I looked for the strain along [001] under uniaxial stress that brings the minimum direct gap of MgF2 (rutile) to 9.38 eV, within 0.01 eV, using HSE06 in VASP 6.6.1. The crystal structures were relaxed beforehand with a different method, PBEsol. The calculations can only be done at -2, -1, 0, +1 and +2 %. Any answer has to come from that set.

First run: +2 %, giving 9.23 eV. That first value was too low, and because it came from the setting at the edge of the range, there's just one direction left to try. 0 % came next and gave 9.33 eV. A straight-line fit to the last two runs points to about −1.0 %. The nearest setting is −1 %, with a result of 9.38 eV. That sits within the tolerance of the target, so no further runs are needed. Total: three runs.